The aim is to find the pressure at which the mean nearest-neighbour distance of CaSiO3 (cubic perovskite) reaches 1.9031 Å, within 0.0010 Å. Calculations with LDA in ABINIT 10.8.3 answer this. Runs could be carried out at 0, 3, 6 and 9 GPa and at no other setting.

The first run, at 0 GPa, gives 1.9109 Å. The last result was too high. The correction follows from the fact that pressure usually brings the atoms closer together. The next run was made at 6 GPa. This gave 1.8964 Å. Following a straight line through the two latest results, the target should lie near 3.2 GPa. The run is made at 3 GPa and yields 1.9034 Å. The target was 1.9031 Å, and this result lies within the tolerance. The search therefore ends.